To find the pressure at which AuSb2 (Pa-3) attains a volume per atom of 24.203 Å³, within 0.090 Å³, we performed a series of PBEsol calculations with VASP 6.6.1. Since runs are possible only at 0, 2, 4 and 8 GPa, the answer is restricted to these values.

The search started from 0 GPa, which gives a value of 24.741 Å³.

It is known that pressure lowers the volume per atom. As the current result was too high, this pointed to 2 GPa as the next setting, and the run there gave 24.204 Å³. This value lies within the tolerance, so the search was complete after two runs.